For KTaO3 (cubic perovskite), the minimum direct gap should reach 2.528 eV, within 0.010 eV. The task is to find the shear strain between [001] and [110] at which this happens. Each run is a PBEsol calculation in the unnamed plane-wave code. Runs are possible only at the following settings: 0, +1.8, +3.6 and +5.4 %.

At 0 %, the first run gives 2.746 eV. A value above the target at the end of the range leaves only one direction open. The run with +1.8 % comes next and gives 2.680 eV. A straight line through the last two runs reaches the target at about +5.9 %. The nearest available setting is +5.4 %. It gives 2.524 eV. The target of 2.528 eV is met within the tolerance. The search took three runs.

Here are all the runs in the order they were carried out.

```
strain (%),minimum direct gap (eV)
0,2.746
1.8,2.680
5.4,2.524
```